# Pressure as a handle on the volume per atom of Al2O3 (R-3c)

At which pressure does the volume per atom of Al2O3 (R-3c) come to 8.01 Å³, within 0.02 Å³? Calculations with LDA in CP2K answer this. Keep in mind that calculations are possible at 0, 5, 10 and 15 GPa only.

The first run, at 0 GPa, gives 8.31 Å³. So far the result is too high, and it is known that pressure lowers the volume per atom. The search therefore continues with 10 GPa and obtains 8.00 Å³. This result lies within the tolerance, and the search ends here.